The target is a lattice parameter b of 5.23 Å for VPb2Se2ClO8 (P2_1), to within 0.01 Å. The setting varied is pressure, and each run uses r2SCAN in VASP. Calculations are available only at the following settings: 0, 2, 4 and 6 GPa.

The first run, at 0 GPa, gives 5.30 Å. At this point the value is too high. From physics, pressure usually shortens the lattice parameters, so 4 GPa comes next, with a result of 5.23 Å. Here the result is close enough to 5.23 Å to fall within the tolerance, which ends the search.